Here we go through 8 crystals of 5 elements, calculating the band gap of one at a time with evGW0@PBEsol in VASP, until one reaches 6.5 eV within 0.2 eV. We took the structures as relaxed with HSE06 and did not relax them again.

Each candidate's mean atomic mass is available in advance, as listed below.

| candidate | structure | mean atomic mass (u) |
|---|---|---|
| Al3B3SbP2N3 | P31m | 28.26 |
| Na2InH4ClO4 | P4/nmm | 22.02 |
| YScAlInN4 | P2/m | 41.46 |
| ZnGa2CdCu2S6 | P1 | 53.06 |
| Na2InH4IO4 | P4/nmm | 29.64 |
| Na2InH4BrO4 | P4/nmm | 25.73 |
| Na2InH4O4F | P4/nmm | 20.65 |
| Al3Ga3Sb2As3P | Cm | 65.78 |

Earlier results for crystals of 5 elements show that those with a higher mean atomic mass mostly have a smaller band gap. This guides the choice of candidates.

The search begins with Na2InH4BrO4. Its calculated band gap is 6.1 eV. Too low, so we pick a lower mean atomic mass. For Na2InH4ClO4, with 22.02 u, we get 6.5 eV. This crystal meets the target of 6.5 eV, so the search stops after two runs.